We look among 13 crystals of space group Pm for one with a longitudinal speed of sound of 5.42 km/s, within 0.10 km/s. Each candidate is calculated separately with MACE-MPA-0 in MACE.

The table below lists the mean nearest-neighbour distance for each candidate, taken from earlier calculations.

```
candidate    mean nearest-neighbour distance (Å)
YScAl2N4                                    1.96
MnFeCoNi2                                   2.48
Ta4NbMo3C4                                  2.16
Zr2TiNiSi4                                  2.49
GaIn3SbAs2P                                 2.57
Al2Ga2SbP3                                  2.42
Co4W4B2AsP                                  2.24
MgBe3O4                                     1.68
Mn3Cu2AuSn2                                 2.70
Ni5PtSi4Ge2                                 2.37
PdPt3Si4                                    2.43
Co2Ni2Si3Ge                                 2.29
Ni2Pd2SiGe3                                 2.39
```

Earlier results for crystals of space group Pm show that those with a larger mean nearest-neighbour distance mostly have a lower longitudinal speed of sound. We use this to decide which candidate to try next.

Starting with Ni2Pd2SiGe3, we find a longitudinal speed of sound of 4.71 km/s. As the value falls short of the target, the next candidate is chosen with a smaller mean nearest-neighbour distance. This is Co2Ni2Si3Ge (2.29 Å), which yields 6.51 km/s. Drawing a straight line through the last two results, we expect the target at a mean nearest-neighbour distance of roughly 2.35 Å. We take Ni5PtSi4Ge2 (2.37 Å) and obtain 5.42 km/s. This is the crystal that meets the target of 5.42 km/s, so the search is complete.